**Search among crystals of three elements for a crystal with a set maximum zone-centre phonon frequency without LO shift**

The question addressed is which of 15 crystals of three elements has a maximum zone-centre phonon frequency without LO shift of 205.2 cm⁻¹, within 30.0 cm⁻¹. The maximum zone-centre phonon frequency without LO shift is calculated one candidate at a time with PBEsol in the unnamed plane-wave code.

Below, the candidates are listed together with their volume per atom, known from earlier calculations.

```
candidate         volume per atom (Å³)
HfV3C4 (Pm-3m)                    9.66
Hg5Te4Se (R3m)                   33.35
NbRuMo2 (F-43m)                  15.35
PtIrSi2 (P2_1/m)                 14.49
InSnBi (I4mm)                    27.58
Sc4InN5 (Immm)                   11.43
Ir3Ru3W2 (P-6m2)                 14.05
Ti3NbN4 (Pmmm)                    9.62
TaInN2 (P3m1)                    17.81
CaZn3Ga (I4mm)                   18.28
MnGa2O4 (spinel)                 10.68
TaAl2Ru (I-4m2)                  14.96
Al5InP6 (P3m1)                   21.22
Si5GeC4 (P3m1)                   12.32
PaYO4 (I4_1/amd)                 12.61
```

Among crystals of three elements, a larger volume per atom has mostly been found together with a lower maximum zone-centre phonon frequency without LO shift in earlier results. The choice of the next candidate is guided by this. A first calculation was made for Ir3Ru3W2, giving 249.5 cm⁻¹. That is too high, so the next candidate should have a larger volume per atom: NbRuMo2, with a volume per atom of 15.35 Å³. It gives 210.8 cm⁻¹. This crystal is therefore taken to be the one sought, and the search is concluded after two runs.